Which value of the biaxial strain in the (0001) plane gives GaInS2 (P-6m2) the required band gap

The task: find the biaxial strain in the (0001) plane at which GaInS2 (P-6m2) has a band gap of 1.191 eV, give or take 0.030 eV. Each trial is a PBE+rVV10L calculation run in VASP 6.6.1. Keep in mind that the geometries come from an earlier relaxation with PBE+D3(BJ). Keep in mind that results can be obtained for -1, 0, +1 and +2 % only, so those are the settings we can check.

Run one is at 0 % and yields 1.005 eV. The value is below the target, but a single run does not show the direction. A second run at +2 % gives 0.633 eV.

A straight line through the last two runs reaches the target at about −1.0 %. The nearest available setting is −1 %, and it gives 1.190 eV. That is within the tolerance of the target, so no further runs are needed.